## Selecting among crystals with the rock-salt structure by refractive index

The aim is to find, among 11 crystals with the rock-salt structure, one whose refractive index equals 2.25 within 0.03. Candidates are calculated one at a time with PBE, using Quantum ESPRESSO. Earlier calculations give the band gap for every candidate, as listed in the following table.

\begin{tabular}{lr}
\hline
candidate & band gap (eV) \\
\hline
KI & 3.9 \\
RbI & 3.8 \\
LiBr & 4.9 \\
CaS & 2.4 \\
SrO & 3.3 \\
SrS & 2.5 \\
AgCl & 0.9 \\
KH & 3.4 \\
CsBr & 4.3 \\
RbBr & 4.2 \\
NaBr & 4.1 \\
\hline
\end{tabular}

Earlier results for crystals with the rock-salt structure show that those with a larger band gap mostly have a lower refractive index. This guides the choice of candidates.

For RbBr, the first candidate, the refractive index comes out as 1.57. Being below the target, the result calls for a smaller band gap. The next candidate, CaS at 2.4 eV, gives 2.24. With a result matching 2.25, this crystal is the one sought, identified after two runs.